## Selection of crystals that contain scandium by effective electron mass

Which of 11 crystals that contain scandium has an effective electron mass of 0.47 mₑ, to within 0.04 mₑ? To answer this, the effective electron mass is calculated for individual candidates in turn, using r2SCAN in VASP 6.6.1. Earlier calculations provide the band gap for each candidate. These values are given in the following table.

```
candidate,band gap (eV)
Rb2KScF6 (Fm-3m),7.42
Y3Sc2InN6 (Cm),0.89
Y2ScAlN4 (Cm),1.01
Sc3InB2N6 (C2),0.93
Sc5InN6 (Cmmm),0.76
Sc3Al3Ga2N8 (Cmm2),3.08
YSc2In2N5 (Amm2),1.00
LuScAl2Se6 (P2_1/c),0.82
ScInAg2S4 (P222_1),1.68
ScTaO4 (P2_1),3.63
YSc4GaN6 (P2/m),0.72
```

Earlier results for crystals that contain scandium show that those with a larger band gap mostly have a larger effective electron mass. This guides the choice of the next candidate.

Starting with Y2ScAlN4, the calculation yields an effective electron mass of 0.32 mₑ.

The result lies below the target, so ScInAg2S4 is taken next because of its larger band gap of 1.68 eV. It gives 0.33 mₑ.

To raise the result, the next crystal has a larger band gap: Sc3Al3Ga2N8, at 3.08 eV. Its calculation gives 0.48 mₑ.

This crystal matches the target of 0.47 mₑ within the tolerance. The search ends after three runs.